## A target maximum atomic spin moment among crystals of space group P4/mmm that contain palladium

A maximum atomic spin moment of 1.84 μB, within 0.10 μB, is wanted from one of 10 crystals of space group P4/mmm that contain palladium. Calculations with PBE in Quantum ESPRESSO 7.5 test the candidates one after another. The table below shows the volume per atom of each candidate, as found in earlier calculations.

| candidate | volume per atom (Å³) |
|---|---|
| NiPd | 13.263 |
| Ni2PdPt | 13.327 |
| Mn2FePd9 | 14.951 |
| CoPd | 13.369 |
| Fe9PdPt2 | 12.989 |
| Co2PdPt | 13.419 |
| Fe2PdPt | 13.937 |
| Mn2CoPd | 13.467 |
| FeAuPd6 | 15.357 |
| Fe2CoPd | 12.701 |

In crystals of space group P4/mmm that contain palladium, a larger volume per atom tends to come with a larger maximum atomic spin moment. Earlier results show this, and it steers the next pick.

The first calculation, for Co2PdPt, gives a maximum atomic spin moment of 2.01 μB. Since the value is too high, the next candidate has a smaller volume per atom. That is NiPd, with 13.263 Å³. Its result is 0.78 μB. The value is too low. Next comes CoPd, whose volume per atom is larger, at 13.369 Å³. It gives 2.00 μB. That is too high. So we take a crystal with a smaller volume per atom: Ni2PdPt, at 13.327 Å³. It gives 0.83 μB. The search ends without a match. By the results so far and the search rule, the wanted crystal should have a volume per atom between 13.327 Å³ and 13.369 Å³. No untried candidate lies in that range. The closest result was CoPd's, at 2.00 μB.